Screening crystals that contain indium by estimated Vickers hardness

We want a crystal with an estimated Vickers hardness of 3.17 GPa, to within 0.04 GPa, from a list of 11 crystals that contain indium. The calculations, with PET-OMAD-S in UPET, go one candidate at a time.

For each of the candidates, the formation energy is known from previous calculations:

```
candidate,formation energy (eV/atom)
AlIn3Sb2As2 (C2),-0.160
AlGa2In2SbAs4 (Cm),-0.236
GaIn3Sb3As (Amm2),-0.077
In3As2P (P3m1),-0.194
Al2Ga3In5Sb10 (Pm),-0.086
Al2In2SbAs3 (Fmm2),-0.238
Ga3InSb4 (R3m),-0.098
GaIn5As6 (P31m),-0.209
AlIn6Sb7 (I-4m2),-0.077
AlGaInAs3 (P3m1),-0.287
In6SbAs5 (Cm),-0.170
```

In earlier results for crystals that contain indium, the formation energy and the estimated Vickers hardness have mostly moved in opposite directions, so that a higher formation energy meant a lower estimated Vickers hardness. The search follows this trend.

1. The calculation for AlIn3Sb2As2, the first candidate, gives 3.55 GPa.
2. The result is above the target. Turning to a crystal with a higher formation energy, we pick Al2Ga3In5Sb10 (-0.086 eV/atom) and get 3.45 GPa.
3. This is too high, so the next candidate should have a higher formation energy: GaIn3Sb3As, with -0.077 eV/atom. It gives 3.18 GPa.

This is close enough to the target of 3.17 GPa, so this crystal is the one the search was looking for, found after three runs.